This search goes through 10 crystals with the rock-salt structure to find one with a minimum direct gap of 3.821 eV, within 0.080 eV. The minimum direct gap is calculated for one candidate at a time, using LDA in Elk. We relaxed the structures with r2SCAN first and then ran the calculations on them.

The mean atomic mass is already known for every candidate, as listed below.

```
candidate  mean atomic mass (u)
SrSe                       83.3
PbSe                      143.1
LiF                        13.0
CsH                        67.0
TlF                       111.7
AgCl                       71.7
CaSe                       59.5
SrO                        51.8
NaBr                       51.4
SrS                        59.8
```

Among crystals with the rock-salt structure, a higher mean atomic mass has mostly gone together with a smaller minimum direct gap in earlier results, which helps guide the choice here.

1. We start with SrSe, which gives 2.648 eV.
2. That is too low. The next candidate, CsH, has a lower mean atomic mass (67.0 u) and gives 1.957 eV.
3. The result for CsH moved away from the target, against the rule of thumb, so the mean atomic mass is not all that counts here. We carry on with the search. To bring the value up, we choose a crystal with a lower mean atomic mass, namely NaBr (51.4 u). The result is 3.837 eV.

The result falls inside the tolerance, so this crystal is the one we were after.